We searched for the share of Se replaced by Te that brought the volume per atom of Cd4SeS3 (P3m1) to 26.499 Å³, to within 0.070 Å³, using PBEsol calculations in VASP. Only a fixed set of settings was available for the simulations: 0, 33.3, 66.7 and 100 %.

At 100 %, the starting point, the result was 26.967 Å³. The first run had used the setting at one end of the range, and its value came out too high. That left only settings on one side, so the next run used 33.3 %, which gave 26.064 Å³.

Drawing a straight line through the two latest results suggested about 65 %. The nearest setting, 66.7 %, gave 26.507 Å³. That settled it. The result lay within the tolerance, and three runs had been enough.